### Searching sheets that contain vanadium for a given net spin moment per atom

Among 8 sheets that contain vanadium, we are looking for one with a net spin moment per atom of 0.19 μB, within 0.01 μB. We compute the net spin moment per atom for one crystal after another, using r2SCAN+rVV10 in VASP 6.6.1. The crystal structures were relaxed beforehand with PBE+D3(BJ), and these calculations start from those structures. The table below lists the density of states near the Fermi level for each candidate, taken from earlier calculations.

| candidate | form | DOS within 0.2 eV of the Fermi level (states/eV per atom) |
|---|---|---|
| VSnSe4 | single layer | 0.4 |
| HfVS4 | single layer | 0.3 |
| VPBr | 2 layers | 0.5 |
| HfVSe4 | 2 layers | 0.3 |
| V2CO2 | 3 layers | 0.5 |
| VSnSeS3 | single layer | 0.4 |
| VTe2 | 2 layers | 0.6 |
| VSn2S6 | single layer | 0.1 |

Among sheets that contain vanadium, earlier results show that a higher density of states near the Fermi level mostly comes with a larger net spin moment per atom. This guides which candidate we try next.

Starting with VPBr, the net spin moment per atom is 0.23 μB.

The result exceeds the target, so a lower density of states near the Fermi level is needed. VSnSe4 has 0.4 states/eV per atom and gives 0.18 μB.

That matches the target of 0.19 μB, and we can stop after two runs.